Matching a required minimum direct gap within crystals of three elements

This memo covers a search through 13 crystals of three elements for a minimum direct gap of 1.1 eV, with a tolerance of 0.1 eV. I run PBEsol calculations in CP2K 2026.2 on one candidate at a time.

I collected the formation energy of the candidates from earlier calculations in the following table.

| candidate | structure | formation energy (eV/atom) |
|---|---|---|
| NaZnP | half-Heusler | −0.2224 |
| TiSiO4 | F222 | −2.8347 |
| HfTi3O8 | C222 | −3.2599 |
| AlGaO3 | R3m | −2.4476 |
| Sb3AsSe3 | R3m | 0.0087 |
| HfGeO4 | Amm2 | −2.4371 |
| GaAlN2 | P4/mmm | −0.7617 |
| Al5GaAs6 | P3m1 | −0.3996 |
| Sc3GaO6 | R3 | −3.1708 |
| LaTlSe2 | R-3m | −1.3737 |
| Nb2PbO6 | R3 | −2.4174 |
| ZrTi3O8 | Cm | −3.1865 |
| ZnAl2O4 | spinel | −2.6866 |

Earlier results for crystals of three elements show that those with a higher formation energy mostly have a smaller minimum direct gap. This relation guides the choice among the candidates.

The first candidate is TiSiO4, with a minimum direct gap of 3.7 eV.

Above the target, so next comes Al5GaAs6, whose formation energy is higher at −0.3996 eV/atom. It gives 1.1 eV.

That settles it: Al5GaAs6 gives 1.1 eV, which meets the target. Total: two runs.